For Ni2AuSn (Cmcm), we look for the biaxial strain in the (001) plane that gives a strain normal to the plane of −1.284 % within 0.200 %. The strain normal to the plane is calculated with PET-MAD-S 1.6, using UPET. Only the following settings can be used in a run: -2.4, -1.2, +1.2 and +2.4 %.

We start at −1.2 %. The result is 1.118 %.

The next run uses +2.4 % and gives −2.430 %. This choice follows from two facts: the value so far is too high, and a crystal that is stretched in a plane usually gets thinner across it.

The linear estimate from the last two runs is about +1.2 %. At +1.2 %, the nearest available setting, the result is −1.260 %.

The result meets the target of −1.284 % within the tolerance. The search stops here.